The search looked for an effective hole mass of 0.361 mₑ, within 0.030 mₑ, among 14 crystals of space group Pm. Each candidate was calculated in turn in VASP at the r2SCAN level. Earlier calculations had given the band gap for each candidate, listed in the table below.

| candidate | band gap (eV) |
|---|---|
| Zn7HgTe7Se | 1.00 |
| ScAl3N4 | 4.15 |
| MgZn5TeSe3S2 | 1.37 |
| AlGa2As3 | 1.33 |
| Al3GaSb3As | 0.87 |
| Al2GaInP4 | 1.84 |
| Mg2Zn3Cd3O8 | 0.98 |
| Cd5TeSe3S | 0.69 |
| ScIn3N4 | 1.04 |
| Zn3Cd3Te4Se2 | 0.82 |
| Al2Ga4As3P3 | 1.55 |
| ScGa3N4 | 2.63 |
| NaLiHf4Bi2O12 | 3.95 |
| AlIn2As3 | 0.76 |

In earlier results for crystals of space group Pm, those with a larger band gap tended to have a larger effective hole mass. Candidates were chosen with this in mind. The calculation for Cd5TeSe3S, the starting candidate, gave 0.288 mₑ. To raise the value, Zn3Cd3Te4Se2 was calculated next, its band gap being 0.82 eV and thus larger. The result was 0.233 mₑ. Zn3Cd3Te4Se2 went against the expected trend, moving away from the target, which showed that more than the band gap mattered. A candidate with a larger band gap was needed because the result was too low. ScIn3N4, with 1.04 eV, gave 0.377 mₑ. The search ended here, since this was the crystal that had been sought.